Ta2NbAl12W (Pmmm): mean nearest-neighbour distance against pressure

At what pressure does the mean nearest-neighbour distance of Ta2NbAl12W (Pmmm) reach 2.5972 Å, within 0.0050 Å? To be settled by PET-MAD-S 1.6 calculations in UPET. Possible settings for the runs: 0, 5, 10 and 20 GPa only.

Run 1, at 0 GPa, gives 2.6989 Å.

5 GPa next, because the value is too high and pressure usually brings the atoms closer together. Result: 2.6686 Å.

A straight line through the last two runs reaches the target at about 16.8 GPa. Nearest available setting is 20 GPa, which gives 2.5990 Å.

That meets the target of 2.5972 Å within tolerance. No further runs needed.

The table below gives every run, in the order carried out.

\begin{tabular}{lr}
\hline
pressure (GPa) & mean nearest-neighbour distance (Å) \\
\hline
0 & 2.6989 \\
5 & 2.6686 \\
20 & 2.5990 \\
\hline
\end{tabular}